Which of these 11 crystals that contain gallium comes to a shear modulus of 18 GPa within 3 GPa? Candidates are taken one at a time, with PET-MAD-S 1.6 calculations in UPET 0.3.1.

From earlier work, the volume per atom of each candidate is as follows.

```
candidate	structure	volume per atom (Å³)
ScAl2GaS6	R3	18.498
AlGa4Sb3As2	R3m	26.577
Ga4Ru3	C2/m	16.267
Al2Ga2InN5	Imm2	11.742
Nb3Ga3N8	Pm	13.886
Ga6PN5	Cm	12.624
GaIn4As5	R3m	27.319
GaAgSe2	I-42d	24.870
GaInSe2	P4/mmm	23.043
YGa2InN4	P2/m	11.428
Ga5As4P	R3m	22.279
```

Previous results suggest that, for crystals that contain gallium, the shear modulus is mostly lower where the volume per atom is larger. Candidates are picked with this in mind.

1. The calculation for GaInSe2, the first candidate, gives 23 GPa.
2. As the result is above the target, the next candidate should have a larger volume per atom. GaAgSe2, at 24.870 Å³, comes out at 17 GPa.

That matches the target of 18 GPa. Search closed after two runs.